This search looks for the thickness of a film with (110) faces at which the mean nearest-neighbour distance of AlN (zinc blende) comes to 1.838 Å, to within 0.001 Å. PBE calculations, run in GPAW 26.7.0. The available settings are 4.7, 6.2, 7.8 and 9.3 Å, and no others can be run.

First run at 4.7 Å gives 1.836 Å.

Starting at an end of the range gave a value that was too low. That leaves settings on one side only. The next run uses 6.2 Å and gives 1.838 Å.

This result is close enough to 1.838 Å, and the search ends.